Among 13 crystals of two elements, we want one whose basal-plane Drude plasma energy comes to 11.18 eV, within 0.20 eV. Calculations run one candidate at a time with PBE in SIESTA.

The table below lists the Fermi velocity for each candidate, taken from earlier calculations.

\begin{tabular}{lrr}
\hline
candidate & structure & mean Fermi velocity (×10⁵ m/s) \\
\hline
Y2C & R-3m & 2.2 \\
MgB2 & P6/mmm & 8.3 \\
AlIn & P4/mmm & 14.7 \\
CaSi2 & R-3m & 4.1 \\
AuPt & P4/mmm & 4.8 \\
CuIr & P4/mmm & 3.4 \\
IrRu & WC type & 5.1 \\
CuPt & R-3m & 7.5 \\
AgAu & P4/mmm & 12.6 \\
Ti2Cd & I4/mmm & 2.7 \\
Ca2N & R-3m & 4.8 \\
LiTi2 & I4/mmm & 2.9 \\
LiAg & R-3m & 10.3 \\
\hline
\end{tabular}

Earlier results for crystals of two elements show that those with a higher Fermi velocity mostly have a higher basal-plane Drude plasma energy, which helps choose where to look next.

1. The first candidate is LiTi2, and its basal-plane Drude plasma energy comes out as 3.30 eV.
2. Too low a value calls for a higher Fermi velocity. The candidate AlIn, with 14.7 ×10⁵ m/s, is calculated next and gives 11.14 eV.

This crystal meets the requirement, which finishes the search after two runs.